Among 14 crystals of three elements, I searched for one with an effective hole mass within 0.04 mₑ of 0.86 mₑ, calculating the candidates one at a time with LDA in VASP. Before the calculations, the crystal structures had been relaxed with PBE+D3(BJ).

Earlier calculations give the minimum direct gap of all candidates, as listed below.

```
candidate        minimum direct gap (eV)
W4Te3Se5 (P3m1)                    0.978
Hf3SeS5 (P31m)                     1.325
SnSeS (Cm)                         0.711
Hf3Se2S4 (Cm)                      0.631
AlGaTe2 (P3m1)                     0.819
PtSnS4 (P2/m)                      0.979
Hf3TeS5 (R3)                       1.013
InBiSe3 (R3m)                      0.740
SnSb2O6 (R3)                       1.901
AlB5N6 (R32)                       3.670
Mo2SeS3 (P-3m1)                    1.585
Mo4Te3Se5 (Pm)                     0.842
MoTeSe (Pm)                        1.067
W2SeS3 (Cm)                        1.479
```

I relied on a trend seen in earlier results for crystals of three elements: where the minimum direct gap is larger, the effective hole mass is mostly larger as well. A first run for Hf3TeS5 gives 0.37 mₑ. That is too low, so I turned next to a crystal with a larger minimum direct gap: Mo2SeS3, whose minimum direct gap is 1.585 eV. It gives 0.85 mₑ. This crystal meets the target of 0.86 mₑ, and I ended the search here.